# A search through crystals of space group P6_3mc for a specific density

To find which of 10 crystals of space group P6_3mc has a density of 6.8 g/cm³ within 0.2 g/cm³, I calculated the density for one candidate at a time with r2SCAN in GPAW.

The mean atomic mass is already known for every candidate, as listed below.

| candidate | mean atomic mass (u) |
|---|---|
| MgAuAs | 98.73 |
| AgSnN | 80.20 |
| ZnPbSe2 | 107.63 |
| TiSi2C3 | 23.34 |
| K6ZnSe4 | 55.99 |
| ZnCdSe2 | 83.93 |
| KSnP | 62.93 |
| MgZn2O3 | 33.84 |
| MgCd2S3 | 57.55 |
| MoSiC2 | 37.01 |

A rule of thumb from earlier work on crystals of space group P6_3mc: where the mean atomic mass is higher, the density is mostly higher. This guides the choice here. Starting with MgAuAs, the result is 8.4 g/cm³. That is too high, so the next candidate should have a lower mean atomic mass: KSnP, with 62.93 u. It gives 3.5 g/cm³. The linear estimate through the last two runs is a mean atomic mass near 87.04 u. The best match left is ZnCdSe2, with 83.93 u, giving 5.4 g/cm³. Here is where things stand after three runs: no match. The rule we searched by, together with what the runs gave, puts the mean atomic mass of the wanted crystal somewhere from 83.93 u to 98.73 u. None of the remaining untried candidates sits in that range. Of everything computed, ZnCdSe2 came nearest, with 5.4 g/cm³.